Looking among chlorine-doped crystals for one with the wanted change in volume per atom

The question here is which of 14 chlorine-doped crystals has a change in volume per atom of 3.673 %, within 0.200 %. The change in volume per atom is calculated with SevenNet-0 in SevenNet, one candidate at a time. For reference, these are the distances to the site's neighbours of the candidates, known from earlier calculations:

```
candidate	crystal structure	defect	mean distance to neighbours (Å)
Ca6Pb2SeN	Fm-3m	Cl-doped, cell of 40 atoms	2.79
CrCuS2	R3m	Cl-doped, cell of 28 atoms	2.80
ZrHf3C3N	R3m	Cl-doped, cell of 32 atoms	2.50
TaAlO4	C2/m	Cl-doped, cell of 36 atoms	2.50
HgS	zinc blende	Cl-doped, cell of 32 atoms	2.95
Ti3WO8	Cmmm	Cl-doped, cell of 24 atoms	2.44
Zn2CdS3	I-4m2	Cl-doped, cell of 30 atoms	2.65
NaLiNb2O6	R3	Cl-doped, cell of 40 atoms	2.33
YAgO2	P6_3/mmc	Cl-doped, cell of 32 atoms	2.68
SrSnO3	Imma	Cl-doped, cell of 40 atoms	2.48
Li5CuSO2	P4/mmm	Cl-doped, cell of 36 atoms	2.79
ZnBe3O4	Amm2	Cl-doped, cell of 32 atoms	2.08
InCuSe2	I-42d	Cl-doped, cell of 32 atoms	2.94
Cu4O3	I4_1/amd	Cl-doped, cell of 28 atoms	2.12
```

What helps here is that, for chlorine-doped crystals, earlier results show a larger distance to the site's neighbours mostly going with a smaller change in volume per atom. I picked candidates on that basis.

The first candidate was Cl-doped CrCuS2, with a change in volume per atom of 1.744 %. The value is too low, so the next choice was Cl-doped ZrHf3C3N, whose distance to the site's neighbours is smaller at 2.50 Å. It came out at 1.998 %. Since the result is below the target, I moved to a smaller distance to the site's neighbours and took Cl-doped NaLiNb2O6 (2.33 Å), which gave 3.716 %. That matches the target of 3.673 % within the tolerance, so this is the crystal I was looking for. It took three runs to find it.